Which of 12 crystals of space group I4/mmm comes to a basal-plane lattice thermal conductivity at 300 K of 25.03 W/(m K), within 0.90 W/(m K), is found by calculating the candidates one after another with PBEsol in VASP.

The starting point is the transverse speed of sound of each candidate, which earlier calculations have already supplied:

| candidate | transverse speed of sound (km/s) |
|---|---|
| Sc2InN3 | 4.751 |
| BaCu2S2 | 2.433 |
| K2HgO2 | 1.796 |
| K6SeS2 | 2.167 |
| Mg6ZnO7 | 5.364 |
| K2MgF4 | 3.115 |
| Rb2HgO2 | 1.493 |
| Cs2HgO2 | 1.274 |
| Li6SeS2 | 3.798 |
| Bi2SeO2 | 1.898 |
| Na6SeS2 | 2.839 |
| Zr2N2O | 3.002 |

Earlier results for crystals of space group I4/mmm show that those with a higher transverse speed of sound mostly have a higher basal-plane lattice thermal conductivity at 300 K as well. This trend guides the choice among the candidates.

The first candidate is Sc2InN3, whose basal-plane lattice thermal conductivity at 300 K comes out at 18.51 W/(m K).

Too low, so we move to a higher transverse speed of sound. The choice is Mg6ZnO7, whose transverse speed of sound is 5.364 km/s, and its result is 24.71 W/(m K).

This is close enough to the target of 25.03 W/(m K), so this crystal is the one the search was looking for, found after two runs.